Here the task is to tune the strain along [010] under uniaxial stress until the uniaxial stress of NiCu5Sn2 (Pmm2) is −1.2 GPa, within 0.2 GPa. The runs are done with PBE in the unnamed plane-wave code. In this exercise, calculations are limited to -1.6, -0.8, +0.8 and +1.6 %.

We start at +1.6 % and get 1.9 GPa.

At this point the result is too high, and more stretching needs more tensile stress. The search therefore continues with +0.8 %, which yields 1.0 GPa.

From a straight line through the last two points, the target should lie near −1.16 %. The closest setting we can use is −0.8 %, and there the result is −1.2 GPa.

We are within the tolerance now, so the search stops here after three runs.